PW91 calculations in SIESTA are used to find the biaxial strain in the (001) plane that gives Rh (fcc) a basal-plane Drude plasma energy of 10.23 eV. A result within 0.03 eV counts as a match. All calculations start from structures that had been relaxed with PBEsol. Calculations can be run at -1.6, -0.8, +0.8 and +1.6 % and at no other settings.

First run: 10.18 eV at +0.8 %. The value is below the target. A second run at −0.8 % is needed to find the direction. It gives 10.31 eV. The search ends without a match. The target of 10.23 eV falls between the results for the neighbouring settings −0.8 % and +0.8 %. Neither result is within the tolerance. The best is +0.8 %, with 10.18 eV. A straight line between them would reach the target at about +0.18 %.